## Pressure as a handle on the density of Co4NiSi10 (Immm)

In this exercise, the pressure is varied until the density of Co4NiSi10 (Immm) lies within 0.010 g/cm³ of 5.267 g/cm³. The density is calculated with r2SCAN in VASP 6.6.1. Keep in mind that calculations are possible at 0, 2, 4 and 8 GPa only.

Starting at 0 GPa, the result is 5.075 g/cm³. So far the result is too low, and it is known that pressure raises the density. The search therefore continues with 2 GPa and obtains 5.127 g/cm³. Taking a straight line through the last two points, the target falls at about 7.4 GPa. Running at the nearest setting, 8 GPa, gives 5.270 g/cm³. The target of 5.267 g/cm³ is now met within the tolerance, and the search is complete.

To summarise, the next table shows all of these runs in the order they were performed.

```
pressure (GPa),density (g/cm³)
0,5.075
2,5.127
8,5.270
```